### Maximum gap near the Fermi level screening across point defects in crystals that contain iodine

Sought: a crystal, out of 9 point defects in crystals that contain iodine, whose maximum gap near the Fermi level is within 0.07 eV of 0.36 eV. Method: r2SCAN+rVV10. Program: the unnamed code. One candidate per run. Earlier calculations give the following values of the change in volume per atom for the candidates.

| candidate | crystal structure | defect | change in volume (%) |
|---|---|---|---|
| AgBiAsI | R3m | 25% S | −0.319 |
| PbI2 | P3m1 | S-doped, cell of 36 atoms | −1.854 |
| Ge3I5Br | P3m1 | 16.7% In | 0.928 |
| ZnAg2I4 | Pmn2_1 | Fe-doped, cell of 28 atoms | −0.019 |
| SbI3 | R-3 | Pb-doped, −0.5% biaxial strain in the (0001) plane, cell of 32 atoms | 0.048 |
| NiIClO8 | R3 | N-doped, cell of 33 atoms | 0.331 |
| Ga2SnI6 | R3 | In-doped, cell of 36 atoms | −0.482 |
| TlI | Cmcm | Se-doped, cell of 24 atoms | −2.658 |
| SnPb2I6 | P-3m1 | Te-doped, cell of 36 atoms | −1.137 |

Trend for point defects in crystals that contain iodine from earlier results: larger change in volume per atom, mostly smaller maximum gap near the Fermi level. The search follows this trend.

Starting with Se-doped TlI gives 1.98 eV. Since the result exceeds the target, the search turns to AgBiAsI with 25% S, whose change in volume per atom is larger, at −0.319 %. Its result is 0.57 eV. By a linear estimate, the target corresponds to a change in volume per atom of roughly 0.029 %. Of those left, Pb-doped SbI3, at 0.048 %, is the closest and yields 2.27 eV. The result for Pb-doped SbI3 moved away from the target, against the rule of thumb. The change in volume per atom is therefore not all that counts. The search continues. Since the result exceeds the target, the search turns to Ge3I5Br with 16.7% In, whose change in volume per atom is larger, at 0.928 %. Its result is 0.33 eV. This crystal satisfies the tolerance for the target value 0.36 eV, which ends the search after four runs.